Choosing the strain along [11-20] under uniaxial stress for a desired uniaxial stress in Zn2Cd3S5 (R3m)

This section determines the strain along [11-20] under uniaxial stress for which Zn2Cd3S5 (R3m) attains a uniaxial stress of -1.27 GPa, to within 0.20 GPa, using Stillinger-Weber calculations in LAMMPS 22 Jul 2025. It should be kept in mind that the runs are restricted to the settings -2, -1, +1 and +2 %.

At +2 %, the first run gives a value of 2.12 GPa.

So far the value is too high. Since more stretching needs more tensile stress, the next setting should lie on the side that corrects this, and +1 % was chosen. It gave 1.06 GPa.

A linear estimate from the last two points puts the target at roughly -1.2 %. The next run is therefore made at -1 %, the nearest available setting, and gives -1.15 GPa.

This is close enough to the target to end the search, which took three runs in total.